Which of the crystals of three elements has the maximum zone-centre phonon frequency without LO shift we want?

Among 11 crystals of three elements, we want one whose maximum zone-centre phonon frequency without LO shift comes to 153.4 cm⁻¹, within 10.0 cm⁻¹. The calculations use vdW-DF-C09 in SIESTA 5.4.2, one candidate at a time. For every candidate, the mean atomic mass is known in advance:

| candidate | mean atomic mass (u) |
|---|---|
| GaInSe2 (R-3m) | 85.6 |
| NaBrF6 (R-3) | 27.1 |
| GaInAs2 (P-4m2) | 83.6 |
| TaAlRu2 (P4/mmm) | 102.5 |
| AlGaSe5 (I-4) | 70.2 |
| NiH2O2 (P-3m1) | 18.5 |
| MgCdSe2 (P3m1) | 73.7 |
| GePb3C2 (Imm2) | 119.7 |
| ReSnS4 (P-6m2) | 72.2 |
| SrTiO3 (cubic perovskite) | 36.7 |
| Au3AsSe4 (I-42m) | 122.7 |

To choose well, we use what earlier results show for crystals of three elements, namely that a higher mean atomic mass mostly comes with a lower maximum zone-centre phonon frequency without LO shift.

First we calculate ReSnS4 and get a maximum zone-centre phonon frequency without LO shift of 393.9 cm⁻¹. We are above the target, which points to a higher mean atomic mass. The next candidate is GaInAs2, with a mean atomic mass of 83.6 u, and it gives 237.2 cm⁻¹. If we draw a straight line through the last two results, the target falls at a mean atomic mass of about 89.7 u. The closest remaining candidate is GaInSe2 (85.6 u), which gives 158.9 cm⁻¹. This crystal matches the target of 153.4 cm⁻¹, so we are done after three runs.